Finding a target band gap among crystals that contain gallium

Target: a band gap of 0.558 eV, within 0.070 eV, among 12 crystals that contain gallium. Calculations are r2SCAN+D3(BJ) in VASP, one candidate per run. All geometries come from an earlier relaxation with LDA. I list the known mean atomic mass of every candidate here:

```
candidate	mean atomic mass (u)
La2GaInAg4 (R-3m)	112
AlGa3SbAs3 (Pmm2)	73
Al3GaAsP3 (R3m)	40
AlGa3P4 (Cm)	45
Ga3AlN4 (Cm)	37
La2GaAg4Pb (R-3m)	123
AlGa3SbP3 (Pmm2)	56
GaInSbAs (R3m)	95
Ga2AsP (P-4m2)	61
Ga3In2BSb6 (P3m1)	98
Ga3AlAs4 (Cm)	67
AlGa3SbN3 (Pmm2)	50
```

Previous results for crystals that contain gallium link a higher mean atomic mass with a smaller band gap in most cases, and I choose the next candidate with that in mind.

First run: La2GaAg4Pb, with a band gap of 0.000 eV. Below target. Next candidate: La2GaInAg4, mean atomic mass 112 u, which is lower. It gives 0.000 eV. To bring the value up I chose GaInSbAs, whose mean atomic mass of 95 u is lower. Its result is 0.000 eV. Too low. I moved to Ga3AlAs4, whose mean atomic mass is lower (67 u), and got 1.233 eV. Linear estimate: mean atomic mass about 82 u. Nearest remaining: AlGa3SbAs3, 73 u. Result: 0.887 eV. The search turns up nothing further. What I have so far, together with the rule behind the search, places the wanted mean atomic mass between 73 u and 95 u. I have no untried candidate in that range. My closest result remains 0.887 eV, for AlGa3SbAs3.